**Target minimum optical phonon frequency search across crystals that contain indium**

This search covers 14 crystals that contain indium. The aim is a minimum optical phonon frequency of 39 cm⁻¹, within 3 cm⁻¹, calculated with PBE+D3(BJ) in SIESTA, one crystal after another. Each candidate comes with a known mean atomic mass, as follows:

```
candidate	structure	mean atomic mass (u)
InSe	P6_3/mmc	96.9
In2SbAs	P3m1	106.6
InSe	R3m	96.9
In3As2N	I-4m2	84.7
Ga3InTeSe3	P3m1	86.1
GaInAs2	R3m	83.6
GaInN2	R3m	53.1
GaIn4Sb3P2	R3m	95.6
Al3InP4	P-43m	40.0
In5As4P	R3m	90.5
InCuO2	P6_3/mmc	52.6
GaInAs2	P-4m2	83.6
GaInP2	R3m	61.6
GaInSb2	R3m	107.0
```

Earlier results for crystals that contain indium show that those with a higher mean atomic mass mostly have a lower minimum optical phonon frequency. This guides the choice of candidates.

We start with GaInSb2 and get 34 cm⁻¹. Too low. We pick In2SbAs with a lower mean atomic mass of 106.6 u and obtain 30 cm⁻¹. The result for In2SbAs moves away from the target, against the rule of thumb. So the mean atomic mass is not all that counts, and we continue. We need a higher value and turn to InSe (P6_3/mmc), with a lower mean atomic mass of 96.9 u. It returns 18 cm⁻¹. Against expectation, InSe (P6_3/mmc) takes us further from the target. Clearly the mean atomic mass is not the only factor. We carry on. Since the value is too low, we try GaInAs2 (R3m), which has a lower mean atomic mass (83.6 u). Result: 47 cm⁻¹. Linear estimate: a mean atomic mass of about 87.3 u. Nearest remaining candidate: Ga3InTeSe3 (86.1 u). Result: 19 cm⁻¹. We need a higher value and turn to In3As2N, with a lower mean atomic mass of 84.7 u. It returns 36 cm⁻¹. This is the crystal we want, and the search ends.